### Tuning the film height of PbIF (single layer) by varying the strain along the line at right angles to a shortest lattice vector under uniaxial stress

We sought the strain along the line at right angles to a shortest lattice vector under uniaxial stress at which the film height of PbIF (single layer) reaches 6.118 Å, within 0.007 Å. The film height was calculated with PBEsol in GPAW 26.7.0. Only -1, 0, +1 and +2 % are available as settings for the runs.

We started at +1 %. This gives 6.096 Å. This is too low. To find the direction, we made a second run at -1 %, which gives 6.170 Å. From a straight line through the last two results, the target lies at about +0.4 %. At 0 %, the closest setting, the value is 6.133 Å. The search ended without a setting that meets the tolerance. The results for the neighbouring settings 0 % and +1 % bracket the target of 6.118 Å, yet both miss it. 0 % comes closest, at 6.133 Å. A linear fit between the two points crosses the target at about +0.4 %.